I search 10 crystals of space group R-3m that contain molybdenum for a density of states near the Fermi level of 0.87 states/eV per atom, allowing 0.04 states/eV per atom. One candidate at a time, I compute the density of states near the Fermi level with WC in FLEUR MaX-R8.1. Before these calculations, I relaxed the crystal structures with PBEsol.

I use the known mean atomic mass of the candidates, given in the following table.

| candidate | mean atomic mass (u) |
|---|---|
| LiMoO2 | 33.72 |
| NbMo | 94.43 |
| TaMo | 138.45 |
| CoMo | 77.44 |
| NaMoO2 | 37.73 |
| Zr3Mo2N5 | 53.56 |
| WMo | 139.90 |
| TaMoC2 | 75.23 |
| TiMo | 71.91 |
| CoNiMo2Si2 | 60.95 |

Earlier results for crystals of space group R-3m that contain molybdenum show that those with a higher mean atomic mass mostly have a higher density of states near the Fermi level. I use this to choose the next candidate.

I begin with TaMo and get a density of states near the Fermi level of 0.92 states/eV per atom.

The result is above the target. Next I try CoMo, whose mean atomic mass is lower (77.44 u), and obtain 1.19 states/eV per atom.

With CoMo I went further from the target, contrary to the rule of thumb. The mean atomic mass alone does not decide the matter, and I go on. To bring the value down I need a lower mean atomic mass, so I calculate NaMoO2 (37.73 u) and find 0.26 states/eV per atom.

I draw a straight line through the last two results. It meets the target at a mean atomic mass near 63.78 u, so I take CoNiMo2Si2, with 60.95 u, and get 0.90 states/eV per atom.

With this I have found the crystal for the target of 0.87 states/eV per atom after four runs.